Selection of a crystal by volume per atom from crystals with the zinc-blende structure

Among 10 crystals with the zinc-blende structure, the search looks for a volume per atom of 19.42 Å³, allowing 1.00 Å³. Each candidate is calculated separately with LDA in VASP 6.6.1. The candidates and their known mean atomic masses:

| candidate | mean atomic mass (u) |
|---|---|
| KBr | 59.50 |
| MgSe | 51.64 |
| IrP | 111.60 |
| HfGe | 125.56 |
| NaCl | 29.22 |
| PbSe | 143.09 |
| BiTe | 168.29 |
| CuCl | 49.50 |
| HgSe | 139.78 |
| CrN | 33.00 |

Earlier results for crystals with the zinc-blende structure show that those with a higher mean atomic mass mostly have a larger volume per atom. This guides the choice of candidates. The search starts with CrN, which gives 9.71 Å³. The result falls short of the target. Next comes KBr, whose mean atomic mass is higher at 59.50 u. Result: 45.35 Å³. A straight line through the two latest results gives a mean atomic mass of about 40.22 u. CuCl comes nearest with 49.50 u, and its result is 17.75 Å³. A straight line through the last two results puts the target at a mean atomic mass of about 50.11 u. Of the remaining candidates, MgSe comes nearest (51.64 u) and gives 25.23 Å³. No match was found in this search. Based on the computed values and the rule used to pick candidates, the crystal sought should have its mean atomic mass between 49.50 u and 51.64 u. The untried candidates all lie outside this range. CuCl came closest, with 17.75 Å³.